Tuning the volume per atom of WMoSe2S2 (P3m1) through the pressure

To find the pressure at which WMoSe2S2 (P3m1) attains a volume per atom of 17.906 Å³, within 0.030 Å³, we performed a series of PBE+D3(BJ) calculations with VASP. Since runs are possible only at 0, 0.5, 1, 1.5 and 2 GPa, the answer is restricted to these values.

We began at 0 GPa, where the calculation yields 18.523 Å³. It is known that pressure lowers the volume per atom. As the current result was too high, this pointed to 1 GPa as the next setting, and the run there gave 18.190 Å³. A straight line through the last two results reaches the target at about 1.85 GPa. The nearest available setting is 2 GPa, which gives 17.911 Å³. This is close enough to the target of 17.906 Å³ to fall within the tolerance, which ended the search.